# Dependence of the lattice parameter c of LiNbO3 (R3c) on pressure

For LiNbO3 (R3c), the pressure that gives a lattice parameter c of 13.795 Å within 0.010 Å is determined with SevenNet-0+D3(BJ), using SevenNet. Only the settings 0, 1.5, 3 and 6 GPa are available for runs.

The first run, at 0 GPa, gives 13.998 Å. Because pressure usually shortens the lattice parameters, and the value so far is too high, the search was moved to 1.5 GPa. A value of 13.942 Å was found. A straight line through the last two runs reaches the target at about 5.4 GPa. The nearest available setting, 6 GPa, gives 13.789 Å. With this, 13.795 Å is reached within the tolerance, and no further setting is tried.